At which biaxial strain in the (001) plane does the mean nearest-neighbour distance of Ga4As3P (Amm2) reach 2.3963 Å, within 0.0030 Å? This is answered with r2SCAN calculations in the unnamed plane-wave code. Runs are available only at -3, -1.5, 0, +1.5 and +3 %.

The search begins at +3 %, with a result of 2.4373 Å. Current result: too high. Because stretching a crystal usually moves its atoms apart, the search moves to 0 %. Result: 2.4095 Å.

From a straight line through the two latest results, the target is expected near −1.4 %. At −1.5 %, the nearest setting available, the result is 2.3958 Å. The result lies within tolerance. Total: three runs.